We want the biaxial strain in the (001) plane that brings the density of K2PtCl6 (Fm-3m) to 3.54 g/cm³. A deviation of up to 0.01 g/cm³ is accepted. The runs use r2SCAN, in VASP 6.6.1. We can only run the calculations at -2.25, -1.5, -0.75 and 0 %.

A first calculation at 0 % gives 3.45 g/cm³.

So far the value is too low. Since stretching a crystal usually lowers its density, the search moves to −1.5 %. The result is 3.51 g/cm³.

From the last two runs, a linear estimate gives roughly −2.25 %. The closest setting we can use is −2.25 %. There the value is 3.54 g/cm³.

The result falls within the tolerance. No further runs are needed.

The table below lists every run described above, in the order in which they were made.

| strain (%) | density (g/cm³) |
|---|---|
| 0 | 3.45 |
| −1.5 | 3.51 |
| −2.25 | 3.54 |